Using PBE in SIESTA, I vary the pressure until the lattice parameter c of NaZnCO3F (P-6m2) is 3.858 Å to within 0.004 Å. I can only run the calculations at 0, 2, 4 and 6 GPa.

The first run, at 0 GPa, gives 3.893 Å. The current value is too high, and pressure usually shortens the lattice parameters. That points me to 4 GPa, which came out at 3.834 Å.

Drawing a straight line through the last two points puts the target near 2.4 GPa. At 2 GPa, the nearest available, the result is 3.858 Å. That matches 3.858 Å within tolerance. Done.